### Target volume per atom of Pt (fcc) and the corresponding isotropic strain

The question is at which isotropic strain the volume per atom of Pt (fcc) comes to 13.62 Å³, within 0.04 Å³. It was answered by calculations with r2SCAN using the unnamed code. Results can be obtained at -5.98, -3.8, -3.6, -2.79, -0.53, 0, +1.23, +1.26 and +4.6 %, and at no other settings.

The calculation at +1.23 %, the first of the series, gave 15.87 Å³. The result up to this point was too high. This, together with the fact that a stretched lattice has more volume per atom, led to −0.53 % being calculated next, and 15.05 Å³ was obtained. A straight line through the last two runs reaches the target at about −3.599 %. The nearest available setting, −3.6 %, gave 13.72 Å³. According to a straight line through the two latest results, the target lies at about −3.831 %. At −3.8 %, the nearest possible setting, 13.62 Å³ was obtained. With this, the target was reached to within the tolerance after four runs in total.